## Dependence of the band gap of Ta2O5 (Pmmn) on biaxial strain in the (100) plane

The biaxial strain in the (100) plane required for Ta2O5 (Pmmn) to have a band gap of 2.036 eV, within a tolerance of 0.020 eV, is found through a series of PW91 calculations in SIESTA 5.4.2. The calculations start from structures that had already been relaxed with PBEsol. Calculations are available only at the settings -1.5, 0, +1.5 and +3 %.

The first run, at 0 %, gives 2.085 eV. The value is above the target, but one result cannot show how the setting should change. A second run at -1.5 % gives 2.034 eV. This is within the tolerance, and the search ends after two runs.